Task: set the thickness of a film with (110) faces so that the mean nearest-neighbour distance of NbP (I4_1md) is 2.4760 Å, within 0.0020 Å. Method: MACE-MPA-0. Program: MACE 0.3.16. The available settings are 3.5, 4.7, 5.9 and 7 Å. No other setting can be run.

Run 1 is at 3.5 Å. It gives 2.4842 Å.

The first run used a setting at one end of the range. Its value was too high. Only settings on one side remain. The next run uses 4.7 Å. It gives 2.4765 Å.

This lies within the tolerance. The search is complete after two runs.